Control of the band gap of Mg4SiGe (P4/mmm) through the thickness of a film with (101) faces

The aim was a band gap of 0.95 eV for Mg4SiGe (P4/mmm), within 0.02 eV, by varying the thickness of a film with (101) faces. Calculations used HSE03 in the unnamed plane-wave code. Structural relaxation had been done with LDA before these calculations. Only 3.6, 7.2, 10.9 and 14.5 Å are available as settings for the runs.

A first calculation at 3.6 Å yields 1.07 eV. The result of the first run was too high. That run used a setting at the end of the range, so only one side was left to search. With 7.2 Å, the value was 0.94 eV. This is within the tolerance, and the search ends.